Locating the pressure at which CdCu2SnO4 (I4mm) reaches the wanted lattice parameter c

Task for CdCu2SnO4 (I4mm): tune the pressure until the lattice parameter c hits 5.913 Å, within 0.030 Å. All runs use r2SCAN+D3(BJ) in VASP. The setup allows runs at 0, 5, 10 and 15 GPa and at no other settings.

We begin with 0 GPa, which yields 6.491 Å. We know that pressure usually shortens the lattice parameters. With the value too high, the next setting is 10 GPa, and it returns 6.045 Å.

We fit a straight line to the last two runs, which hits the target near 13.0 GPa. The run at 15 GPa, closest to that, gives 5.916 Å. This meets the target of 5.913 Å, so no further runs are needed.